The aim is to find the biaxial strain in the (0001) plane that brings the volume per atom of MgZn3O4 (P3m1) to 11.797 Å³, to within 0.003 Å³. Calculations use rigid-ion Morse in LAMMPS. The available settings are -2, -1, 0, +1 and +2 %, and runs are limited to these.

The first run, at +1 %, gives 11.788 Å³.

Next comes +2 %, chosen because stretching a crystal usually gives it more volume and the value so far is too low. This run gives 11.796 Å³.

The target of 11.797 Å³ is thus met within the tolerance after two runs.